This part of the report searches for the strain along [100] under uniaxial stress that gives Ta3S4 (C2/m) a volume per atom of 17.656 Å³, within 0.020 Å³, based on calculations with PET-OMat-S in UPET. Only the settings -2, -1, 0, +1 and +2 % were available for the runs.

A first run was made at 0 % and gave 17.542 Å³. Physics gives a clear hint here: stretching a crystal usually gives it more volume. With the value too low, the next setting to try was +2 %, and it produced 17.697 Å³.

With the target between the results for 0 % and +2 %, the setting +1 %, which lies between these two, was tried next and gives 17.620 Å³. Neither +1 % nor +2 % meets the tolerance, although the target of 17.656 Å³ lies between their results and the two settings are neighbours. The closest result is 17.620 Å³, from +1 %. Drawing a straight line between both results gives about +1.5 % for the target.

Every run described in this section appears in the table below, ordered from first to last.

```
strain (%),volume per atom (Å³)
0,17.542
2,17.697
1,17.620
```